This entry searches 14 crystals of space group R-3 that contain oxygen for a mean nearest-neighbour distance of 2.0384 Å, within 0.0200 Å. Each candidate is calculated in turn with WC in SIESTA 5.4.2.

Known values of mean atomic mass for the candidates:

| candidate | mean atomic mass (u) |
|---|---|
| CdTiO3 | 42 |
| Ba2BiSbO6 | 70 |
| ScInO3 | 42 |
| MgTiO3 | 24 |
| BaZrB2O6 | 35 |
| BaTiB2O6 | 30 |
| TiZnO3 | 32 |
| La2MnCoO6 | 49 |
| AlInO3 | 38 |
| Li2NbSbO6 | 32 |
| HfZnO3 | 58 |
| Li8PbO6 | 24 |
| TaNbAg2O6 | 59 |
| Na2TaNbO6 | 42 |

Earlier results for crystals of space group R-3 that contain oxygen show that a higher mean atomic mass mostly goes with a larger mean nearest-neighbour distance. This guides the choice of candidates.

Ba2BiSbO6 is calculated first. It gives 2.2008 Å.

The result is above the target. The next candidate should have a lower mean atomic mass. HfZnO3, at 58 u, gives 2.0265 Å.

The crystal meets the target. No further candidates are needed.